### A screen of crystals that contain lithium for a given band gap

This record asks which of 10 crystals that contain lithium has a band gap of 4.8 eV, to within 0.1 eV. The band gap is calculated for one candidate at a time with LDA in Elk. Geometry relaxation was done separately with PBE, and the resulting structures were used as they stood. For reference, the mean atomic mass of every candidate is given below.

| candidate | mean atomic mass (u) |
|---|---|
| Li2Se (antifluorite) | 31 |
| Li2LaPb (Heusler) | 90 |
| LiAgSnSbAs (Pmm2) | 86 |
| Li2O (antifluorite) | 10 |
| LiAgF2 (I-42d) | 38 |
| Li2InTl (F-43m) | 83 |
| Li2S (antifluorite) | 15 |
| Li2ZrN2 (P-3m1) | 27 |
| Li2Te (antifluorite) | 47 |
| LiAgF2 (Pmn2_1) | 38 |

For crystals that contain lithium, earlier results link a higher mean atomic mass to a smaller band gap in most cases, so candidates were chosen with this in mind. The search begins with LiAgF2 (I-42d), whose band gap comes out at 1.1 eV. As the result falls short of the target, the next candidate has a lower mean atomic mass. Li2O (10 u) yields 4.8 eV. This crystal meets the target within the tolerance, and the search finished after two runs.